Wanted is the number of layers at which the band gap of MoS2 (R3m) comes to 0.949 eV, give or take 0.050 eV. The answer comes from calculations with LDA in PySCF. The geometries come from an earlier relaxation with PBE+D3(BJ). The available settings are limited to 1, 2, 3 and 4 layers.

The search starts at 2 layers. The result is 1.196 eV. The result lies above the target. The direction is not yet known from a single run. A second run at 4 layers gives 0.861 eV.

The results at 2 layers and 4 layers lie on either side of the target. The run at 3 layers lies between them and gives 0.976 eV. This meets the target of 0.949 eV. The search took three runs.

Each run above appears in the table below. The rows follow the order of the runs.

```
layers  band gap (eV)
2               1.196
4               0.861
3               0.976
```